The search covers 14 films with (100) faces that contain oxygen and seeks an ionisation energy of 4.787 eV, within 0.100 eV. Each step is one PBE calculation in VASP. Known band gaps of the candidates, from earlier calculations:

```
candidate       crystal structure                    film  band gap (eV)
SiSnSeO3(100)                   –  9 Å, Se at the surface          0.466
LaSbSe2O(100)              P4/nmm                   4.1 Å          1.120
LaCuSO(100)                P4/nmm                   4.0 Å          1.341
HfO2(100)                I4_1/amd                   8.0 Å          4.220
NbMnO4(100)                 I-4m2                   3.9 Å          1.090
ZrHfTi2O8(100)              I-4m2                   6.8 Å          3.137
ZnSiO3(100)                  C2/m                   5.0 Å          2.014
TiO2(100)                P4_2/mnm                   7.0 Å          2.041
ZrSiO4(100)                 I-4m2                   5.6 Å          3.166
ZrTiO4(100)                     –   8 Å, O at the surface          2.925
In2O3(100)                   C2/m                  19.3 Å          0.848
Mg5ZnO6(100)                 C2/m                  13.6 Å          1.644
CdSn2O3(100)                 C2/m                   9.1 Å          1.513
YZnAsO(100)                P4/nmm                   4.0 Å          1.019
```

In earlier results for films with (100) faces that contain oxygen, band gaps and ionisation energies mostly rise together. A larger band gap thus suggests a higher ionisation energy. The search starts with LaCuSO(100), which gives 4.265 eV. The value falls short of the target, so the choice moves to a larger band gap. Mg5ZnO6(100) (1.644 eV) gives 4.416 eV. A linear estimate puts the target at a band gap of about 2.388 eV. TiO2(100), at 2.041 eV, is the nearest remaining candidate and gives 7.763 eV. The value exceeds the target, so the choice moves to a smaller band gap. ZnSiO3(100) (2.014 eV) gives 6.508 eV. After four runs, the search ends without a match. The results so far and the rule that guided the search put the wanted band gap between 1.644 eV and 2.014 eV, but no untried candidate falls in that range. The closest result was that of Mg5ZnO6(100), at 4.416 eV.